Target: a lattice parameter c of 6.62 Å for Ga2AsP (P3m1), within 0.01 Å. The share of Ga replaced by Al is varied. Runs use GFN1-xTB in tblite. Runs are available only at 0, 33.3, 50, 83.3 and 100 %.

At 83.3 %, the first run gives 6.46 Å.
That is too low. One run does not show which way to go. A second run is made at 50 %. It gives 6.52 Å.
Still short of the target, in the right direction. The next run is at 33.3 %, giving 6.56 Å.
A straight line through the two latest runs meets the target at about 8 %. At 0 %, the nearest setting, the run gives 6.62 Å.
This is within the tolerance. The search ends.